### The mean nearest-neighbour distance of AlB5P6 (Amm2) and the pressure needed to hit the target

I wanted to find the pressure at which AlB5P6 (Amm2) has a mean nearest-neighbour distance of 1.8839 Å (tolerance 0.0010 Å), so I ran VASP 6.6.1 with r2SCAN+rVV10 at several settings. I can't choose the setting freely. The runs can be done at 0, 1.5, 3 and 6 GPa and at no other values.

I began with 1.5 GPa, which gave 1.8781 Å. The last result was too low, and since pressure usually brings the atoms closer together, 0 GPa was the sensible next setting. That run gave 1.8836 Å. This is close enough to 1.8839 Å, and the search ended with that run.